**In6SbAs2P3 (P-4m2): band gap against pressure**

Runs with PW91 in PySCF are used to find the pressure at which In6SbAs2P3 (P-4m2) reaches a band gap of 0.181 eV. A deviation of up to 0.020 eV is accepted. The crystal structures were relaxed beforehand with PBEsol. We can run at 0, 4, 6 and 8 GPa. No other settings are possible.

At 0 GPa, the first run yields 0.000 eV.

The first run sat at the edge of the available settings. Its value came out too low. All remaining candidates lie on one side, and 6 GPa is next. It yields 0.281 eV.

A straight line through the two latest points suggests 3.9 GPa. Running at 4 GPa, as close as the settings allow, gives 0.172 eV.

This falls within the tolerance of the target value, 0.181 eV. The search ends after three runs.

The following table collects every run, in order of execution.

| pressure (GPa) | band gap (eV) |
|---|---|
| 0 | 0.000 |
| 6 | 0.281 |
| 4 | 0.172 |